This memo describes a search among 12 crystals of space group I4_1/amd that contain oxygen for one with a lattice parameter a of 7.152 Å, within 0.080 Å. Candidates are calculated one by one with PBE+U in VASP.

The table below lists the known mean atomic mass for each candidate.

| candidate | mean atomic mass (u) |
|---|---|
| Ni2SbO5 | 40 |
| Gd2Ru2O7 | 57 |
| Ta2Fe2O7 | 53 |
| GaCo2O4 | 36 |
| DyVO4 | 46 |
| Fe2Tc2O7 | 38 |
| Co2Hg2OF6 | 59 |
| V2Hg2OF6 | 58 |
| V2SbO5 | 38 |
| SmVO4 | 44 |
| Ni2PO5 | 29 |
| Ni2AsO5 | 34 |

Within crystals of space group I4_1/amd that contain oxygen, earlier results show a larger lattice parameter a for most of those with a higher mean atomic mass. This serves as a guide in choosing among the candidates.

1. A first calculation, for V2SbO5, gives 5.941 Å.
2. Since the result falls short of the target, the next candidate should have a higher mean atomic mass. This is Ta2Fe2O7 (53 u), which gives 7.307 Å.
3. To lower the result, the next crystal has a lower mean atomic mass: DyVO4, at 46 u. Its calculation gives 7.208 Å.

This crystal meets the target of 7.152 Å within the tolerance and is the one sought.